Out of 11 films that contain zinc, one with an electron affinity of 4.70 eV is sought, within 0.05 eV. Each candidate is calculated in turn with LDA in GPAW 26.7.0.

Known values of the band gap, from earlier calculations, are listed for each candidate below.

```json
[
  {"candidate": "MgZnO2(010)", "crystal structure": "Cm", "film": "8.1 Å", "band gap (eV)": 2.11},
  {"candidate": "BaZn2As2(010)", "crystal structure": "Pnma", "film": "4.2 Å", "band gap (eV)": 0.86},
  {"candidate": "ZnCdO2(11-20)", "crystal structure": "R3m", "film": "10.0 Å", "band gap (eV)": 0.65},
  {"candidate": "Zn5Be15Te2S18(11-20)", "crystal structure": "–", "film": "9 Å, Te at the surface", "band gap (eV)": 2.22},
  {"candidate": "ZnCd2SeS2(010)", "crystal structure": "Cm", "film": "6.0 Å", "band gap (eV)": 1.71},
  {"candidate": "Zn2SeS(11-20)", "crystal structure": "P3m1", "film": "5.8 Å", "band gap (eV)": 2.38},
  {"candidate": "ZnCdHgS3(010)", "crystal structure": "Imm2", "film": "7.9 Å", "band gap (eV)": 1.23},
  {"candidate": "ZnCd2Te2Se(010)", "crystal structure": "Imm2", "film": "6.5 Å", "band gap (eV)": 1.06},
  {"candidate": "ZnSnP2(110)", "crystal structure": "I-42d", "film": "3.9 Å", "band gap (eV)": 1.04},
  {"candidate": "ZnCdPF(11-20)", "crystal structure": "P-6m2", "film": "6.1 Å", "band gap (eV)": 0.95},
  {"candidate": "MgZn2S3(010)", "crystal structure": "Cc", "film": "5.7 Å", "band gap (eV)": 2.53}
]
```

Among films that contain zinc, a larger band gap mostly goes with a smaller electron affinity, according to earlier results. The search uses this as a guide.

For a start, MgZn2S3(010) is taken. Its electron affinity is 3.48 eV. That is too low, so the next candidate has a smaller band gap: ZnCdHgS3(010), with 1.23 eV. It gives 4.67 eV. That matches the target of 4.70 eV, so this is the crystal sought. The search stops here.